### Finding the thickness of a film with (110) faces that gives InAgSe2 (I-42d) the wanted electron affinity

Target: an electron affinity of 4.37 eV for InAgSe2 (I-42d), within 0.03 eV, to be reached by adjusting the thickness of a film with (110) faces. Runs use HSE06 in VASP. Structures were relaxed beforehand with r2SCAN. We can run at 4.3, 6.4, 8.6 and 10.7 Å, nothing in between.

Starting at 4.3 Å: 3.70 eV. Since the first run was at the end of the range and already came out too low, the search can move in one direction only. 8.6 Å gives 4.27 eV. Moving further in the same direction, to 10.7 Å, gives 4.39 eV. Target reached within the tolerance after three runs, so no further runs are needed.